Crystals that contain silicon screened by bulk modulus

Target: a bulk modulus of 73.9 GPa within 1.0 GPa. Candidates: 9 crystals that contain silicon. Calculations: WC, SIESTA, one at a time. The table lists the mean nearest-neighbour distance of each candidate as obtained in earlier calculations.

```
candidate,structure,mean nearest-neighbour distance (Å)
SiGe,P-6m2,2.3934
Si5Sn3,P-43m,2.4793
SiGe,zinc blende,2.4180
Si3Sn,P-4m2,2.4462
Mg4SiGe,P4/mmm,2.7577
Si3As4,P-43m,2.4211
SiC,rock salt,2.0289
MgSiAs2,I-42d,2.4398
Si7Ge,P-43m,2.3737
```

Trend for crystals that contain silicon from earlier results: larger mean nearest-neighbour distance, mostly lower bulk modulus. The candidates are chosen accordingly.

The first candidate is SiC. Its bulk modulus: 244.4 GPa.

Too high. Next candidate, larger in mean nearest-neighbour distance: Si3Sn (2.4462 Å), with 74.4 GPa.

This crystal is the one sought, and the search ends.